The density of Sc (hcp) is to be brought to 2.0 g/cm³ (tolerance 0.1 g/cm³) by varying the share of Sc replaced by Li. Each run uses PBEsol in Quantum ESPRESSO. Runs can be set up at 0, 25, 50, 75 and 100 %. Intermediate settings are not possible.

At 25 % the first run gives 2.7 g/cm³.

The value is above the target, and the direction is not yet known. Second run at 50 % gives 2.1 g/cm³.

The target was 2.0 g/cm³, and this result is within tolerance. Done.